We look for a crystal with a volume per atom of 12.5 Å³ within 0.3 Å³ among 12 crystals that contain fluorine. Each candidate gets its own PBEsol calculation in VASP. The candidates and their known mean atomic masses:

```
candidate          mean atomic mass (u)
Rb2LiRhF6 (P-3m1)                    39
ScAgF4 (P4/mmm)                      38
Mg4H3F5 (Imm2)                       16
ZnCdH2F2 (Cmmm)                      36
MgCuNF (P3m1)                        30
Rb2NiF6 (Fm-3m)                      38
LiAgH2F4 (P2/m)                      24
BaSrMn2F12 (R-3m)                    35
VF3 (R-3c)                           27
Rb2PdF6 (Fm-3m)                      43
SrBrF (P6_3/mmc)                     62
SnPbOF2 (Pmmn)                       76
```

Among crystals that contain fluorine, a higher mean atomic mass mostly goes with a larger volume per atom, according to earlier results. This guides our choice of candidates.

The search begins with Rb2LiRhF6 and obtains 15.2 Å³. Since the value is too high, we choose VF3, with a lower mean atomic mass of 27 u, and obtain 12.6 Å³. The result satisfies the target 12.5 Å³, so the search ends here. It takes two runs.